Among 11 crystals that contain copper, we look for a formation energy of −0.448 eV/atom, within 0.060 eV/atom, and run PBE in VASP 6.6.1 on one candidate at a time.

The known mean atomic mass of all candidates appears in the table below.

| candidate | mean atomic mass (u) |
|---|---|
| GaCuTeSe (Cc) | 84.96 |
| MgCuO2 (Pmn2_1) | 29.96 |
| SrCuO2 (Cmcm) | 45.79 |
| CoCu3Ag (Imm2) | 71.49 |
| Al2NiCu (P4/mmm) | 44.05 |
| TiCu (R-3m) | 55.71 |
| CdCuSeSO8 (Cm) | 34.58 |
| KCuO (P4/mmm) | 39.55 |
| NaCu4S4 (P-3m1) | 45.05 |
| Ti4CrFe2Cu (R3m) | 52.34 |
| CuInS2 (P6_3/mmc) | 60.62 |

Earlier work on crystals that contain copper shows the formation energy mostly rising together with the mean atomic mass, so candidates with a higher mean atomic mass are expected to have a higher formation energy.

For NaCu4S4, the first candidate, we obtain a formation energy of −0.379 eV/atom. Too high. The next candidate, Al2NiCu, has a lower mean atomic mass (44.05 u) and yields −0.449 eV/atom. The search therefore ends with this crystal after two runs.